Which of 10 crystals that contain aluminium has an effective electron mass of 0.17 mₑ, to within 0.01 mₑ? I answer it with LAK in VASP, one candidate after another. The geometries are those relaxed with r2SCAN, a separate step with another method. Here is the minimum direct gap for each candidate, as known from earlier calculations.

```
candidate   structure  minimum direct gap (eV)
Al3GaInP5         R3m                     2.17
Al2InBN4           Cm                     2.85
LaLuAl2O6      P4/mmm                     4.38
LaYAl2O6           R3                     4.91
AlGaIn3P5        Imm2                     2.06
Al3InSb2P2        R3m                     1.17
LuYAl2O6       P2_1/c                     3.73
Al2GaIn5N8         Cm                     1.25
AlGaIn2N4         I-4                     1.70
GaAlN2             Cm                     3.91
```

Earlier results for crystals that contain aluminium show that those with a larger minimum direct gap mostly have a larger effective electron mass, and I use that to guide the choice.

First comes Al2GaIn5N8. Its effective electron mass is 0.15 mₑ. Too low, so I move to a larger minimum direct gap. AlGaIn2N4 has 1.70 eV and comes out at 0.17 mₑ. That is within the tolerance, so this is the crystal the search was for.